The aim here is to find the strain along [1-100] under uniaxial stress for which SiC (R3m) has a mean nearest-neighbour distance of 1.885 Å, to within 0.001 Å. Calculations were carried out with the unnamed plane-wave code at the PBE level. Runs are available at -1, -0.5, 0, +0.5 and +1 % and at no other settings.

The initial setting of +0.5 % results in 1.897 Å.

Given that stretching a crystal usually moves its atoms apart, and that the value found so far is too high, the search continues at 0 %. The result there is 1.895 Å.

The last step went in the right direction but not far enough, so the next run was made further on, at −0.5 %. It gives 1.890 Å.

From the last two runs, a linear estimate puts the target at approximately −1.00 %. At −1 %, the closest available setting, the value is 1.885 Å.

This meets the target within the tolerance, and the search is therefore complete.